Out of 15 films with (11-20) faces we seek one whose ionisation energy is 4.3 eV to within 0.1 eV, computing the ionisation energy for one candidate at a time with PBEsol in Quantum ESPRESSO.

For each candidate, the table lists the band gap obtained in earlier calculations.

```
candidate,crystal structure,film,band gap (eV)
Al2O3(11-20),R3m,4.5 Å,2.886
Na2LiSbO4(11-20),P-6m2,3.6 Å,0.169
YTeF(11-20),R-3m,8.2 Å,1.069
LiScTe2(11-20),R3m,9.2 Å,0.799
Al5Ga2In3N10(11-20),–,"8 Å, Ga at the surface",1.292
Zn2SeS(11-20),R3m,3.9 Å,2.639
AlH3(11-20),R-3c,4.4 Å,2.879
BaHfS3(11-20),P3m1,8.9 Å,1.782
BN(11-20),wurtzite,8.9 Å,3.770
Cd4As2S(11-20),P3m1,11.1 Å,0.488
SnPb4TeS4(11-20),R3m,4.2 Å,1.403
MnCdTe2(11-20),P3m1,6.8 Å,0.408
ScInS2(11-20),–,"7 Å, S at the surface",0.994
Na2HCl(11-20),R-3m,3.7 Å,3.505
MgZnTe2(11-20),P3m1,6.6 Å,2.199
```

Earlier results for films with (11-20) faces show that those with a larger band gap mostly have a higher ionisation energy. This guides the choice of the next candidate.

1. Starting with LiScTe2(11-20), the calculated ionisation energy is 4.8 eV.
2. The result lies above the target, which points to a smaller band gap. The next candidate is Na2LiSbO4(11-20), with 0.169 eV, and it gives 4.3 eV.

This value satisfies the tolerance, and the search among the crystals stops with this one.